Which share of Se replaced by Te gives Cd4Se3S (Pmm2) the wanted density

We search for the share of Se replaced by Te that brings the density of Cd4Se3S (Pmm2) to 5.60 g/cm³, allowing 0.01 g/cm³, using PET-OMat-S+D3(BJ) in UPET. Runs are possible only at 0, 33.3, 66.7 and 100 %, so the answer is limited to these settings.

A first run at 33.3 % yields 5.46 g/cm³. Too low, but a single run does not tell us the direction. At 0 % the result is 5.37 g/cm³. A linear estimate from the last two runs puts the target near 85 %. We run at 100 %, the closest available setting, and obtain 5.60 g/cm³. The result is close enough to 5.60 g/cm³, and no further runs are needed.